### Finding a crystal of the required volume per atom among crystals of space group R3m

This search goes through 11 crystals of space group R3m one at a time, calculating the volume per atom with LDA in SIESTA, until one reaches 18.3 Å³ within 0.5 Å³. Each candidate's mean atomic mass is already on hand and is given in the table below.

| candidate | mean atomic mass (u) |
|---|---|
| LiGaNCl | 31.5 |
| SrCu3AuSb2 | 102.7 |
| TaVW2O11 | 51.7 |
| Ga7As5N2 | 63.6 |
| InTlPN | 91.0 |
| Sn3Pb4Se7 | 124.1 |
| B2AsN | 27.6 |
| CdHgS2 | 94.3 |
| Si6Ge3PbC4 | 45.8 |
| AuSbTe2 | 143.5 |
| NbS2 | 52.3 |

For crystals of space group R3m, earlier data show a larger volume per atom mostly accompanying a higher mean atomic mass. That trend informs which candidate comes next. We begin with InTlPN. Its volume per atom is calculated as 20.7 Å³. As the result is above the target, the next candidate should have a lower mean atomic mass. Ga7As5N2, at 63.6 u, comes out at 19.1 Å³. The last two results, joined by a straight line, point to a mean atomic mass of about 49.9 u. Running TaVW2O11 (51.7 u), the nearest remaining, gives 14.2 Å³. By a linear estimate the target sits at a mean atomic mass of about 61.7 u, so the next candidate is NbS2, with 52.3 u, the nearest of those left. Result: 18.0 Å³. This crystal meets the target of 18.3 Å³, so no further candidates need checking.